Calculations with CHGNet 0.3.0+D3(BJ) in the chgnet package were used to determine the pressure at which the mean nearest-neighbour distance of LiCl (rock salt) reaches 2.381 Å, within 0.010 Å. No settings other than 0, 3, 6 and 12 GPa were considered in the calculations.

At 0 GPa, the first run yields 2.522 Å.

The next run used 6 GPa, which gave 2.420 Å. This setting was chosen on the side indicated by physics, since pressure usually brings the atoms closer together and the preceding value was too high.

The last step did not go far enough, although in the right direction. The next run is made at 12 GPa, yielding 2.357 Å.

No setting met the tolerance. The target 2.381 Å lies between the results for the neighbouring settings 6 GPa and 12 GPa, but neither result falls within the tolerance. The closest result, 2.357 Å, was obtained with 12 GPa. A linear interpolation between the two results reaches the target at about 9.7 GPa.